Which of these 15 crystals of four elements reaches a density of 5.4 g/cm³, to within 0.2 g/cm³? Candidates were calculated one by one, r2SCAN in the unnamed code.

Mean atomic mass is available for all candidates beforehand:

```
candidate            mean atomic mass (u)
Cs2TaNbO6 (P4/mmm)                  63.57
ZrRu2Pb3O9 (Cmmm)                   70.60
Ba3CaTi4O12 (Im-3m)                 41.78
BaZrTi2O7 (Imma)                    39.66
Al4SnPbO8 (Pm)                      40.13
Li2Al3AgTe6 (P31m)                  80.69
LuYSi2O7 (C2)                       39.28
ScGaN2O8 (P-4)                      22.56
ScAlGa6N8 (C2/m)                    37.65
ZrHfTi2O8 (Pmm2)                    41.12
YBiSeO2 (Cmcm)                      81.77
K2TiMoO6 (Amm2)                     31.80
Hf2NbCN2 (P-3m1)                    81.65
ZrV2CN2 (P3m1)                      38.86
Zr2As3PS12 (Pm)                     45.72
```

In crystals of four elements, the mean atomic mass and density have mostly moved together in earlier results: a higher mean atomic mass, a higher density. That is used to pick the next candidate.

The first run, for ScGaN2O8, gives 3.1 g/cm³. Below target, so the next candidate has a higher mean atomic mass: Ba3CaTi4O12 at 41.78 u. It gives 5.6 g/cm³. This crystal meets the target within the tolerance. Total: two runs.